Na3TaNb2O9 (P-3m1): solving for the biaxial strain in the (0001) plane at a wanted band gap

Target: band gap of Na3TaNb2O9 (P-3m1) equal to 1.758 eV within 0.010 eV, varying biaxial strain in the (0001) plane. Method PBE, code VASP. The setting can only take the values 0, +1, +2 and +3 %.

First run, at +2 %: 1.690 eV. That is too low, and one run does not show which direction helps, so I ran +1 % as well: 1.761 eV. This meets the target within the tolerance. Total: two runs. If exactly 1.758 eV is wanted, interpolating the runs gives roughly +1.04 %.